On the biaxial strain in the (010) plane at which Na2Ga2Te3Se (Fmm2) attains a set density

For Na2Ga2Te3Se (Fmm2), the biaxial strain in the (010) plane is varied until the density equals 4.997 g/cm³ within 0.020 g/cm³. All runs use PBEsol in VASP. Calculations are possible at -2.4, -1.2, 0, +1.2 and +2.4 % and at no other setting.

The search begins at +2.4 %, which gives 4.899 g/cm³.

So far the result is too low. It is known that stretching a crystal usually lowers its density. The next setting was therefore 0 %, which gave 5.073 g/cm³.

The last two runs, joined by a straight line, point to about +1.0 %. At +1.2 %, the nearest available, 4.986 g/cm³ is obtained.

With this, the target of 4.997 g/cm³ is matched within the tolerance. The search ends here.